Our goal is a crystal with a formation energy of −0.348 eV/atom, allowing 0.020 eV/atom either way. There are 9 crystals of space group I4_1/amd to choose from, and each calculation, done with PBE in VASP 6.6.1, covers one of them. From earlier calculations we already know the volume per atom of every candidate:

| candidate | volume per atom (Å³) |
|---|---|
| HoMn9Ge2 | 13.0 |
| YFe8CoGe2 | 13.4 |
| HfNbN2 | 11.2 |
| CuPt | 14.0 |
| LuFe9Ge2 | 13.2 |
| Ni2AgSn2 | 18.6 |
| Tm3Mn3B | 19.3 |
| DyNi9P2 | 12.0 |
| HoCo8NiSi2 | 12.1 |

This trend holds for crystals of space group I4_1/amd in earlier results: a larger volume per atom mostly comes with a higher formation energy. It helps us decide which candidate to try. The first candidate is LuFe9Ge2. Its formation energy comes out as −0.117 eV/atom. Since the result exceeds the target, the next candidate has a smaller volume per atom. This is DyNi9P2 (12.0 Å³), which gives −0.457 eV/atom. A linear estimate from the last two results suggests a volume per atom of roughly 12.4 Å³. We take HoCo8NiSi2, whose volume per atom of 12.1 Å³ is nearest, and get −0.341 eV/atom. The result is close enough, so the search can stop here with this crystal.